**Searching crystals of three elements for a set band gap**

Among 14 crystals of three elements, the aim was a band gap of 1.66 eV to within 0.20 eV. Each candidate was calculated in turn with SCAN in VASP. The structures had been relaxed beforehand with PBEsol.

Each candidate's mean atomic mass, known beforehand, is listed here.

```
candidate,structure,mean atomic mass (u)
Cd5Te3Se2,R3m,110.3
Sc3InN4,Pmm2,38.2
ZrTi2C3,I4/mmm,37.2
Al4AsP3,Cm,34.5
Hg2SeS,R-3m,128.1
KCrO2,C2/m,30.8
SrHfO3,R3m,62.8
ScAl5N6,P3m1,22.0
Si4SnC5,R3m,29.1
In4N3Cl3,Cm,60.8
WMoN2,P6_3/mmc,77.0
KAsO2,Pbcm,36.5
In2SbP,R3m,95.6
Sc6InN7,R-3m,34.5
```

Among crystals of three elements, earlier results had shown that the band gap was mostly smaller where the mean atomic mass was higher. We used this to pick candidates.

We started with KCrO2, which gave 2.92 eV.

This was too high, so the next candidate had a higher mean atomic mass: In4N3Cl3, at 60.8 u. It gave 0.30 eV.

A linear estimate from the last two results gave a mean atomic mass of about 45.2 u. The closest remaining candidate was Sc3InN4 (38.2 u), which gave 1.77 eV.

This crystal was the one sought, which ended the search.